Screening films with (10-10) faces for a specified surface energy

One candidate at a time, the surface energy of 12 films with (10-10) faces is calculated with PBE in Quantum ESPRESSO until one comes to 0.60 J/m², within 0.09 J/m². Earlier calculations give the mean nearest-neighbour distance of each candidate:

```json
[
  {"candidate": "AlAg(10-10)", "crystal structure": "P-3m1", "film": "10.3 Å", "mean nearest-neighbour distance (Å)": 2.727},
  {"candidate": "Ca2PbF6(10-10)", "crystal structure": "P-3m1", "film": "3.5 Å", "mean nearest-neighbour distance (Å)": 2.252},
  {"candidate": "BP(10-10)", "crystal structure": "wurtzite", "film": "16.6 Å", "mean nearest-neighbour distance (Å)": 1.935},
  {"candidate": "ZnCo(10-10)", "crystal structure": "P6/mmm", "film": "11.3 Å", "mean nearest-neighbour distance (Å)": 2.445},
  {"candidate": "Ti2NbCN2(10-10)", "crystal structure": "P-3m1", "film": "10.6 Å", "mean nearest-neighbour distance (Å)": 2.055},
  {"candidate": "NbN(10-10)", "crystal structure": "NiAs type", "film": "5.2 Å", "mean nearest-neighbour distance (Å)": 2.132},
  {"candidate": "Sc2Pb(10-10)", "crystal structure": "P6_3/mmc", "film": "4.4 Å", "mean nearest-neighbour distance (Å)": 3.028},
  {"candidate": "Pb4SeS3(10-10)", "crystal structure": "R-3m", "film": "4.9 Å", "mean nearest-neighbour distance (Å)": 2.777},
  {"candidate": "Au(10-10)", "crystal structure": "hcp", "film": "5.0 Å", "mean nearest-neighbour distance (Å)": 2.849},
  {"candidate": "V2AlC(10-10)", "crystal structure": "P6_3/mmc", "film": "5.0 Å", "mean nearest-neighbour distance (Å)": 2.160},
  {"candidate": "Al(10-10)", "crystal structure": "P6_3/mmc", "film": "4.9 Å", "mean nearest-neighbour distance (Å)": 2.762},
  {"candidate": "Sc2GaN3(10-10)", "crystal structure": "P-3m1", "film": "10.9 Å", "mean nearest-neighbour distance (Å)": 2.064}
]
```

Among films with (10-10) faces, a larger mean nearest-neighbour distance mostly goes with a lower surface energy, according to earlier results. The search uses this.

For ZnCo(10-10), the first candidate, the surface energy comes out as 1.29 J/m². Since the value is above the target, a candidate with a larger mean nearest-neighbour distance follows: Al(10-10), at 2.762 Å. Result: 0.80 J/m². Joining the last two results by a straight line, the target corresponds to a mean nearest-neighbour distance near 2.891 Å. Next is Au(10-10), at 2.849 Å, giving 0.60 J/m². This is the crystal that was looked for, after three runs.